Which of 10 crystals of space group P6/mmm reaches a density of 4.187 g/cm³, within 0.500 g/cm³? We answer this with revPBE in GPAW, calculating one candidate at a time. Below, we list the mean atomic mass that is already known for each candidate.

| candidate | mean atomic mass (u) |
|---|---|
| ScB2 | 22 |
| ScC2 | 23 |
| CaPt5 | 169 |
| Sb | 122 |
| LaPt5 | 186 |
| VB2 | 24 |
| LiPt5 | 164 |
| Sn | 119 |
| SnSb | 120 |
| YPt5 | 177 |

Among crystals of space group P6/mmm, a higher mean atomic mass mostly goes with a higher density, according to earlier results. The search uses this to pick candidates.

1. For Sn, the first candidate, the calculation yields 6.837 g/cm³.
2. Since the value is too high, we move to a lower mean atomic mass and calculate VB2 (24 u), which yields 5.025 g/cm³.
3. To bring the value down, the next candidate is ScB2, with a lower mean atomic mass of 22 u. It gives 3.623 g/cm³.
4. That is too low, so the next candidate has a higher mean atomic mass: ScC2, at 23 u. It gives 4.478 g/cm³.

The result falls within the tolerance of the target, so this crystal is the one sought, found after four runs.